**On the band gap of crystals that contain magnesium and the choice of a crystal with a set value**

Which of 14 crystals that contain magnesium comes to a band gap of 3.236 eV, within 0.100 eV, was determined through successive PBE0 calculations in VASP, one candidate per run. The underlying structures are those obtained from an earlier relaxation with PBEsol. The following table lists the candidates with their previously known mean atomic masses.

```
candidate	mean atomic mass (u)
Mg4Te2SeS (Amm2)	57.93
Mg2ZrTiO6 (P4/mmm)	28.37
MgH2 (rutile)	8.77
MgZn2CdSe3S (Cm)	67.06
MgZnSe2 (Pca2_1)	61.91
Mg2Be2TeSe3 (R3m)	53.89
Mg3As2 (P-3m1)	44.55
MgHg4Se5 (I-4m2)	122.15
MgZn3Cd2O6 (Cm)	45.10
MgZnAl4O8 (F-43m)	23.26
MgZnCd2Se4 (P3m1)	78.80
Mg3ZnO4 (R-3m)	25.29
MgCdTe2 (I-42d)	97.98
MgGaInSnN4 (Pm)	47.95
```

For crystals that contain magnesium, earlier calculations indicate that the band gap is mostly smaller where the mean atomic mass is higher. The search made use of this. A calculation for MgHg4Se5, the first candidate, yields 0.847 eV. The value being too low, the search turns to MgZnCd2Se4, which has a lower mean atomic mass (78.80 u). Its calculated value is 2.657 eV. According to a linear estimate, the target corresponds to a mean atomic mass of about 64.93 u. The candidate closest to this among those left is MgZn2CdSe3S (67.06 u), with a result of 3.139 eV. This crystal is therefore the one that was sought, and the search ended there.